# Identifying, among crystals of the WC type, a crystal of given electron–phonon coupling constant

Among 9 crystals of the WC type, one with an electron–phonon coupling constant of 0.43 to within 0.01 is sought. Candidates are calculated one after another, using PBEsol in the unnamed code. For each candidate, the Drude plasma energy from earlier calculations is given in the following table.

| candidate | Drude plasma energy (eV) |
|---|---|
| LiAg | 7.542 |
| LiPt | 6.860 |
| IrRu | 8.125 |
| WC | 3.315 |
| CuRu | 7.310 |
| WGe | 3.603 |
| MoGe | 3.477 |
| MoSb | 4.441 |
| WSi | 3.852 |

Earlier results show that for crystals of the WC type the electron–phonon coupling constant is mostly larger when the Drude plasma energy is higher. The choice of candidates follows this trend.

MoSb is calculated first. Its electron–phonon coupling constant is 0.35. The result is too low. The next candidate therefore has a higher Drude plasma energy: LiPt, at 6.860 eV, which gives 0.19. The value for LiPt runs counter to the rule of thumb and moves away from the target. Factors other than the Drude plasma energy evidently contribute, and further candidates are examined. As the result lies below the target, IrRu is chosen next for its higher Drude plasma energy of 8.125 eV. It yields 0.43. With this result the target of 0.43 is met within the tolerance, and the search among the crystals ends here.